Density of Ti (fcc) as a function of pressure

The goal is the pressure at which Ti (fcc) has a density of 5.20 g/cm³, to within 0.02 g/cm³. Runs use PBEsol in the unnamed code. Runs are only possible at the settings 0, 4, 8 and 12 GPa.

We start at 0 GPa and obtain 4.76 g/cm³. The current result is too low, and pressure raises the density. The search therefore moves to 4 GPa and obtains 4.92 g/cm³.

A linear estimate from the last two points puts the target near 11.0 GPa. We run at 12 GPa, the closest setting, and get 5.21 g/cm³. That is close enough to the target of 5.20 g/cm³, and no further runs are needed.